Tuning the minimum direct gap of CaSe (rock salt) by pressure

Task: find the pressure at which CaSe (rock salt) has a minimum direct gap of 2.803 eV (tolerance 0.010 eV). Calculations are run with PBEsol in VASP. The available settings are limited to 0, 2, 4 and 6 GPa.

Run 1, at 0 GPa: 2.842 eV. The first run was made at an end of the available range and gave a value that was too high, so only settings on one side remain. 4 GPa was run next and gave 2.715 eV. By a straight line through the two latest results, the target lies at about 1.2 GPa. The run at 2 GPa, nearest to it, gives 2.778 eV. Neither 0 GPa nor 2 GPa gives a result within the tolerance, although the target of 2.803 eV lies between their results and no setting exists between the two. Closest result: 2.778 eV, for 2 GPa. The target would be reached at about 1.2 GPa on a straight line between the two results.